Screening crystals that contain zirconium for a target mean nearest-neighbour distance

To find which of 12 crystals that contain zirconium reaches a mean nearest-neighbour distance of 2.5533 Å within 0.0200 Å, candidates are calculated in turn with optB88-vdW in CP2K.

Each candidate's mean atomic mass, which is already available, is given in the table below.

| candidate | structure | mean atomic mass (u) |
|---|---|---|
| ZrSi | Pnma | 59.7 |
| ZrSiS | P4/nmm | 50.5 |
| Zr2HfTiSe8 | P2/m | 86.7 |
| Zr2WSnSe8 | P3m1 | 93.1 |
| ZrMoTeSe3 | P3m1 | 91.9 |
| Zr3NbW2N6 | Cm | 68.2 |
| Zr5Se4 | I4/m | 85.8 |
| ZrPbS3 | R3m | 78.9 |
| ZrZn | CsCl type | 78.3 |
| ZrHf2S6 | R-3 | 71.2 |
| ZrSeS | P-6m2 | 67.4 |
| Zr2BrN2Cl | Pmm2 | 54.3 |

In earlier results for crystals that contain zirconium, candidates with a higher mean atomic mass have mostly had a larger mean nearest-neighbour distance. This is used here to narrow the choice.

We begin with Zr2BrN2Cl, for which the calculation gives 2.3297 Å.

The result lies below the target, so the next choice is ZrHf2S6, with a higher mean atomic mass of 71.2 u. This gives 2.5528 Å.

Its result matches the target of 2.5533 Å within the tolerance, so the search stops after two runs with this crystal.